At which number of layers does the electron affinity of LuYCl6 (C2) reach 3.18 eV, within 0.01 eV? This was determined by vdW-DF-cx calculations in SIESTA. All calculations start from structures relaxed with PBE+D3(BJ). Only the following settings can be computed: 1, 2, 3 and 4 layers.

The first run, at 4 layers, gives 3.36 eV. The value from the first run, taken at an end of the range, was too high. Since the search cannot go further in that direction, it proceeds to 2 layers, where the value is 3.28 eV. The previous step approached the target without reaching it. A run further along, at 1 layer, gives 3.18 eV. This result is close enough to the target, within the stated tolerance, and the search ends at this point.